### Finding a crystal with the required band gap among crystals that contain tellurium

Find which of 11 crystals that contain tellurium has a band gap within 0.1 eV of 1.6 eV. Each candidate is calculated in turn, using r2SCAN in the unnamed plane-wave code.

The table gives the known mean atomic mass of each candidate.

\begin{tabular}{lrr}
\hline
candidate & structure & mean atomic mass (u) \\
\hline
GaInTe3 & C2/m & 113.5 \\
VAg3Te4 & P-43m & 110.6 \\
Eu2TeS & P4/mmm & 115.9 \\
ZnTe2O5 & Pbcn & 50.1 \\
PtSnTe4 & Imma & 137.4 \\
TlAgTe & Cmcm & 146.6 \\
KSrLaTeO6 & F-43m & 48.9 \\
ZnAlSbTe & R3m & 85.4 \\
CaMg2Te3 & P-3m1 & 78.6 \\
Ca3SiTe & P-6m2 & 55.2 \\
RuTeSe & Pmn2\_1 & 102.5 \\
\hline
\end{tabular}

We are guided by earlier results for crystals that contain tellurium: where the mean atomic mass is higher, the band gap is mostly smaller. We begin with RuTeSe, which gives 0.7 eV. Below target, so the next candidate has a lower mean atomic mass. This is CaMg2Te3, at 78.6 u, giving 1.6 eV. The result agrees with the target of 1.6 eV within the tolerance, so this is the crystal sought.